Screening crystals of space group Pm-3 for a wanted elastic constant C12

Among 10 crystals of space group Pm-3, the goal is an elastic constant C12 of 107 GPa, within 3 GPa. Candidates are calculated individually with PET-OMAD-S using UPET. Here is the formation energy for each candidate, taken from earlier calculations:

```
candidate  formation energy (eV/atom)
Ta6AlPt                        −0.309
TaW7                            0.111
AlPtW6                         −0.067
Nb6AlPt                        −0.328
PtIrMo6                        −0.104
GaMo6As                        −0.160
Ta6AlSb                        −0.152
AgPtMo6                         0.120
AuIrMo6                         0.023
GaMo6Bi                         0.130
```

In crystals of space group Pm-3, the formation energy and elastic constant C12 have tended to move together in earlier results: a higher formation energy mostly means a higher elastic constant C12. That guides the search. Starting with TaW7, the calculated elastic constant C12 is 169 GPa. This is too high. Going to a lower formation energy leads to Ta6AlPt, at −0.309 eV/atom, which gives 107 GPa. This crystal matches the target within tolerance, which ends the search.